The aim is to find the biaxial strain in the (001) plane at which Si3Ge4Sn3 (Cm) attains a mean nearest-neighbour distance of 2.463 Å, to within 0.001 Å. Calculations with PBEsol in GPAW provide the answer. Runs are available at -3, -2, -1 and 0 % and at no other settings.

A first run at −2 % returns 2.453 Å.

The current result is too low, and stretching a crystal usually moves its atoms apart. The next run therefore uses −1 % and yields 2.463 Å. The value now falls within the tolerance, which ends the search after two runs.